**Searching crystals of space group R3m that contain carbon for a chosen elastic constant C33**

The question here is which of 14 crystals of space group R3m that contain carbon has an elastic constant C33 of 312.0 GPa, within 10.0 GPa. The elastic constant C33 is calculated one candidate at a time with MACE-MPA-0 in MACE.

The following table shows the volume per atom of the candidates, which is known from earlier calculations.

```
candidate,volume per atom (Å³)
HfTa2MoC4,11.3
WGeC2,12.4
CaPCN,19.6
ZrHf4C4O,12.5
ZrGeC2,14.4
Zr2Ti2MoC5,11.4
TiWSiC,12.9
TiV2Si2C5,11.5
ZrHfCO,12.5
NbWSiC,13.4
TaAlSiC,13.3
HfTiWC2,12.4
NbSi6C7,11.1
MgSiSeC,18.8
```

Earlier results for crystals of space group R3m that contain carbon show that those with a larger volume per atom mostly have a lower value of the elastic constant C33. This was used to guide the choice of candidates.

For the first candidate, Zr2Ti2MoC5, the calculated elastic constant C33 is 464.6 GPa. The result lies above the target, so ZrGeC2 is tried next, as its volume per atom is larger (14.4 Å³). It gives 186.5 GPa. The last two results give a straight line. The target lies at a volume per atom of about 13.0 Å³. Of the candidates left, TiWSiC is closest (12.9 Å³). It gives 263.6 GPa. This is too low, so the next candidate has a smaller volume per atom: WGeC2, with 12.4 Å³. It gives 309.7 GPa. This matches the target of 312.0 GPa within the tolerance, so the search among the crystals ends here.